Using HSE06@PBE in GPAW 26.7.0, we calculate the minimum direct gap of 9 crystals of space group R-3m one after the other until one of them comes within 0.1 eV of 5.4 eV. The crystal structures had been relaxed with PBEsol before these calculations. We start from the known mean atomic mass of each candidate, listed here.

```
candidate  mean atomic mass (u)
BaSnTe2                   127.8
CsLuS2                     93.0
SrCN2                      31.9
RbLuS2                     81.1
LiInCl4                    43.9
KLuS2                      69.5
Cs2MgS2O6                  40.9
BaPbS2                    102.2
MgGeO2                     32.2
```

In crystals of space group R-3m, as earlier results show, the minimum direct gap mostly decreases as the mean atomic mass becomes higher. This served as our guide in the search. Our first candidate, BaPbS2, gives a minimum direct gap of 2.5 eV. Since the value is too low, the next choice is MgGeO2, with a lower mean atomic mass of 32.2 u. Its result is 2.5 eV. Too low, so we move to a lower mean atomic mass. The candidate SrCN2 has 31.9 u and gives 5.4 eV. This is within the tolerance of the target value, so this crystal is the one we wanted and no further candidates need to be checked.